# Candidates among crystals that contain indium for a required minimum direct gap

Which of 12 crystals that contain indium has a minimum direct gap of 1.06 eV, within 0.08 eV? The minimum direct gap is calculated with PBE in VASP, one candidate at a time. The following table gives the mean atomic mass, already known, for every candidate.

| candidate | mean atomic mass (u) |
|---|---|
| In2Sn2O7 (Fd-3m) | 52.6 |
| ScInAsN (P3m1) | 62.2 |
| ScInCdO4 (R3m) | 48.0 |
| Al5InAs3P3 (Cm) | 47.3 |
| InCu7O4 (P2/m) | 52.0 |
| AlIn3Cd2O8 (R-3m) | 51.7 |
| LuAlGaInO6 (Cm) | 48.2 |
| YIn3N4 (C2/m) | 61.2 |
| AlInSiGeO7 (P1) | 32.2 |
| GaInO3 (R3c) | 46.5 |
| In2HgS4 (P-42m) | 79.8 |
| GaIn5P6 (Pm) | 69.1 |

For crystals that contain indium, a smaller minimum direct gap has mostly been found together with a higher mean atomic mass in earlier results, and candidates are chosen on this basis.

Starting with Al5InAs3P3, the result is 1.35 eV. The value exceeds the target. Next, AlIn3Cd2O8 is chosen for its higher mean atomic mass (51.7 u), and 1.07 eV is obtained. The crystal looked for is thus identified, its result matching the target of 1.06 eV.